The goal is a net spin moment per atom of 0.41 μB, within 0.06 μB, among 9 crystals that contain cobalt. Each candidate is calculated in turn, using r2SCAN in GPAW 26.7.0.

The table below lists the volume per atom for each candidate, as known from earlier calculations.

| candidate | structure | volume per atom (Å³) |
|---|---|---|
| Co6NiIr | P-6m2 | 11.307 |
| CoRuMo2 | P3m1 | 14.131 |
| Hf2CoPd | Heusler | 17.178 |
| Fe3Co2Ni | P4/mmm | 11.508 |
| FeCo2Pd | C2/m | 12.596 |
| HfAlCo2 | P4/mmm | 13.692 |
| Co2ReGe | Heusler | 12.690 |
| MnInCo2 | Heusler | 13.495 |
| InCo2 | P6_3/mmc | 14.369 |

For crystals that contain cobalt, earlier results mostly pair a larger volume per atom with a smaller net spin moment per atom. Candidates are picked with this in mind. A first run on FeCo2Pd yields 1.82 μB. The value lies above the target. Next is Hf2CoPd, whose volume per atom of 17.178 Å³ is larger, and it gives 0.15 μB. The value lies below the target. Next is InCo2, whose volume per atom of 14.369 Å³ is smaller, and it gives 1.11 μB. After three runs, no untried candidate has a volume per atom between 14.369 Å³ and 17.178 Å³, which is the range where the results and the search rule place the wanted crystal. Closest was Hf2CoPd, with 0.15 μB.